This search concerns ZrTiO4 (Pmma). We want the biaxial strain in the (001) plane at which its density is 4.46 g/cm³, within 0.01 g/cm³. All runs use PET-MAD-S 1.6 in UPET. You can run the calculation at -4.5, -3, -1.5 and 0 %, but at no other setting.

The first run is at 0 %. It gives 4.37 g/cm³.

With -1.5 % we get 4.42 g/cm³. We chose this setting because the last value was too low and stretching a crystal usually lowers its density.

A straight line through the last two points crosses the target near -2.7 %. The closest setting we can run is -3 %. It gives 4.46 g/cm³.

The result is within the tolerance. The search is done.